### Finding the biaxial strain in the (001) plane that gives Ge (diamond) a chosen density

The question here is at which biaxial strain in the (001) plane the density of Ge (diamond) reaches 5.601 g/cm³, to within 0.010 g/cm³. We answer it with Tersoff calculations in LAMMPS. The runs are restricted to -3.6, -2.4, -1.2 and 0 %. No other settings can be used.

The first run, at -2.4 %, gives 5.507 g/cm³. As stretching a crystal usually lowers its density, and the result so far is too low, -3.6 % is tried next. It yields 5.596 g/cm³. The result lies within the tolerance, which ends the search after two runs.